Using PBEsol in SIESTA 5.4.2, I search for the pressure at which the mean nearest-neighbour distance of TiPbSO2 (P4/mmm) equals 2.1892 Å, within 0.0020 Å. For this question, I am limited to 0, 2.5, 5 and 7.5 GPa.

A run at 0 GPa comes first, and it yields 2.2249 Å.

My result is too high at this point. Since pressure usually brings the atoms closer together, the next setting should be 2.5 GPa. It gives 2.2123 Å.

If I draw a straight line through the last two results, it meets the target near 7.1 GPa. I run the closest available setting, 7.5 GPa, and obtain 2.1895 Å.

That meets the tolerance, and the search is complete.

Here, in the order in which I made them, are all the runs discussed so far.

```
pressure (GPa),mean nearest-neighbour distance (Å)
0,2.2249
2.5,2.2123
7.5,2.1895
```